Zn2TeSe (R3m): biaxial strain in the (0001) plane required for a given mean nearest-neighbour distance

Task: find the biaxial strain in the (0001) plane at which the mean nearest-neighbour distance of Zn2TeSe (R3m) reaches 2.4863 Å, within 0.0010 Å. Calculations use PET-MAD-S 1.6 in UPET. The search is confined to -3, -2, -1 and 0 %, since runs are possible at these settings only.

At 0 %, the first calculation yields 2.5059 Å. Status: the value is too high. It is known that stretching a crystal usually moves its atoms apart. Setting -2 % lies on the side this indicates, and its result is 2.4870 Å. That meets the target of 2.4863 Å within the set tolerance, so no further runs are needed.